Calculations with rev-vdW-DF2 in VASP determine the biaxial strain in the (0001) plane at which the volume per atom of WMoTe4 (P-3m1) comes to 25.13 Å³, within 0.06 Å³. Runs are available only at -1.6, -0.8, 0, +0.8 and +1.6 %.

The search starts at 0 %, which gives 25.41 Å³. So far the value was too high. The next setting, -0.8 %, lies on the side indicated by the fact that stretching a crystal usually gives it more volume. Its result was 25.10 Å³. The value is close enough to the target, so no further run is needed. The search took two runs. By interpolation, the value of exactly 25.13 Å³ corresponds to about -0.723 %.